At which strain along [001] under uniaxial stress does the volume per atom of Bi2SeO5 (Aem2) reach 16.20 Å³, to within 0.01 Å³? Calculations with PBE+D3(BJ) in VASP answer the question. The available runs cover 0, +0.5, +1 and +1.5 % and nothing in between.

The first run, at 0 %, gives 16.10 Å³.

It is known that stretching a crystal usually gives it more volume. With the current value too low, the search moves to +0.5 % and obtains 16.13 Å³.

Treating the change between the last two runs as linear, we expect the target near +1.67 %. The run at +1.5 %, the nearest available, gives 16.19 Å³.

The value meets the target of 16.20 Å³ within the tolerance. The search is complete after three runs.